### Finding a crystal with a set minimum direct gap among crystals that contain germanium

Candidates: 11 crystals that contain germanium. Target minimum direct gap: 1.692 eV, within 0.200 eV. Method: evGW@r2SCAN in VASP 6.6.1, one candidate at a time. Structure relaxation used a different method: r2SCAN.

The table below gives the known mean atomic mass of each candidate.

| candidate | mean atomic mass (u) |
|---|---|
| GeC (P6_3mc) | 42.3 |
| Si3GeO8 (Pmmm) | 23.7 |
| Li8GeSnO8 (Amm2) | 20.8 |
| GeSn3O8 (Pmmm) | 46.4 |
| Hf3GeO8 (Pmmm) | 61.3 |
| In2CdGeP4 (I-42m) | 67.3 |
| Mg2GeSnO6 (R3) | 33.6 |
| ZnGeO3 (R-3) | 37.2 |
| Ti3GeO8 (Pmmm) | 28.7 |
| Mg2GeSnS6 (R3) | 43.2 |
| Si3Ge (R3m) | 39.2 |

Earlier results cover crystals that contain germanium. In these, the minimum direct gap is mostly smaller where the mean atomic mass is higher. The search uses this as a guide.

The search starts with Li8GeSnO8. The result is 6.798 eV. The result is too high. Next is Hf3GeO8, with a higher mean atomic mass (61.3 u). It gives 4.079 eV. The result exceeds the target. So the search moves to a higher mean atomic mass, picking In2CdGeP4 (67.3 u). The result is 1.660 eV. This is the crystal sought. The search ends after three runs.